Target: minimum direct gap of 4.0 eV ± 0.2 eV among 17 crystals that contain silicon. Candidates are calculated one by one with rSCAN in VASP. The table lists the mean atomic mass, known beforehand, for each candidate.

```
candidate     structure  mean atomic mass (u)
HfSi3O8            C2/m                    33
KAlSiO4            P31c                    23
Si3Ge2SnN8           C2                    33
TiSi2GeO8          P3m1                    25
SiGe               R-3m                    50
Si7Sn              Pmm2                    39
SiSnC2            P-4m2                    43
TiSiC2            P-4m2                    25
SiGe        zinc blende                    50
ZrSiC2              R3m                    36
Si3GeO8            Cmmm                    24
SiGeO4              I-4                    27
SiGeO4             Cmmm                    27
HgSiPN             P3m1                    68
Si3GeO8            C2/m                    24
Si2GeO6            C222                    25
Si2CO6             C222                    18
```

In earlier results for crystals that contain silicon, mean atomic mass and minimum direct gap mostly move in opposite directions: a higher mean atomic mass goes with a smaller minimum direct gap. The next candidate is chosen on that basis.

1. Si7Sn is calculated first and gives 0.6 eV.
2. Below target. Next is Si2CO6, with a lower mean atomic mass of 18 u: 6.8 eV.
3. To bring the value down, ZrSiC2 is chosen for its higher mean atomic mass (36 u). Result: 1.3 eV.
4. Too low. Si3GeO8 (Cmmm), whose mean atomic mass is 24 u, is lower in mean atomic mass and gives 4.7 eV.
5. Too high, so a crystal with a higher mean atomic mass is next: SiGeO4 (I-4) (mean atomic mass 27 u). It gives 5.5 eV.
6. The result for SiGeO4 (I-4) moved away from the target, against the rule of thumb. Mean atomic mass is not all that counts. The search continues. To bring the value down, HfSi3O8 is chosen for its higher mean atomic mass (33 u). Result: 4.1 eV.

That is within the tolerance around the target of 4.0 eV, so this crystal is the answer. The search took six runs.